Which of 13 crystals that contain yttrium has a maximum zone-centre phonon frequency without LO shift of 850.1 cm⁻¹, within 30.0 cm⁻¹, was determined by calculating the maximum zone-centre phonon frequency without LO shift of the candidates one by one with SevenNet-0 in SevenNet. Below, the mean nearest-neighbour distance known from earlier calculations is tabulated for each of the candidates.

| candidate | structure | mean nearest-neighbour distance (Å) |
|---|---|---|
| YRu2Si2 | I4/mmm | 2.541 |
| YAlGa2O6 | Cm | 1.910 |
| YAlO3 | cubic perovskite | 2.012 |
| Cs2YTa2O8 | P4/mmm | 2.300 |
| Y2PtSnO6 | R-3 | 2.147 |
| YAgSeO | R3m | 2.497 |
| YIr2Si2 | I4/mmm | 2.558 |
| La2Y2N3F3 | Pm | 2.332 |
| YNbO4 | P2_1 | 2.036 |
| YNbO4 | Imm2 | 1.971 |
| LaYTi2O6 | P4/mmm | 2.120 |
| LuYSi2O7 | C2 | 1.751 |
| YAl4BN6 | P3m1 | 1.847 |

The choice of the next candidate was based on earlier results for crystals that contain yttrium, according to which a larger mean nearest-neighbour distance is mostly accompanied by a lower maximum zone-centre phonon frequency without LO shift.

The first candidate was YRu2Si2, for which a maximum zone-centre phonon frequency without LO shift of 366.2 cm⁻¹ was obtained. The value being below the target, the next candidate was YNbO4 (P2_1), which has a smaller mean nearest-neighbour distance (2.036 Å). It gave 733.3 cm⁻¹. Fitting a straight line to the last two results pointed to a mean nearest-neighbour distance of about 1.875 Å. Next was YAl4BN6, with 1.847 Å, the nearest available. Result: 1152.8 cm⁻¹. A straight line through the last two results put the target at a mean nearest-neighbour distance of about 1.983 Å. Of the candidates left, YNbO4 (Imm2) came nearest, at 1.971 Å, and gave 848.7 cm⁻¹. Since this result lies within the tolerance, the search was concluded with this crystal.